The aim was to find the biaxial strain in the (0001) plane that brings the strain normal to the plane of Hf2V (P-3m1) to -0.86 %, within 0.20 %. I calculated it with PBE in SIESTA 5.4.2. I can only run the calculation at the following settings: -2, -1, +1 and +2 %.

The first run, at +2 %, gives -1.77 %. The current value is too low. From physics, a crystal that is stretched in a plane usually gets thinner across it. The next setting is therefore -1 %, and there the value is 0.89 %. Taking the last two runs and joining them by a straight line gives about +1.0 % for the target. Running +1 %, the closest available, gives -0.88 %. I accepted this value, since it lies within the tolerance, and made no further runs.